Target lattice parameter b for MgSiO3 (Cmcm): search over pressure

At which pressure does the lattice parameter b of MgSiO3 (Cmcm) come to 9.055 Å, within 0.004 Å? Calculations with PBEsol in GPAW are used to answer this. Runs can be performed at 0, 1.5, 3 and 4.5 GPa, and at no other setting.

A first calculation at 0 GPa gives 9.131 Å.

It is known that pressure usually shortens the lattice parameters. As the value was too high, the search moved to 1.5 GPa, and the result was 9.105 Å.

From a straight line through the two latest runs, the target lies at about 4.4 GPa. The nearest setting available is 4.5 GPa. It gives 9.055 Å.

The result agrees with the target of 9.055 Å within the tolerance, so no further runs were made.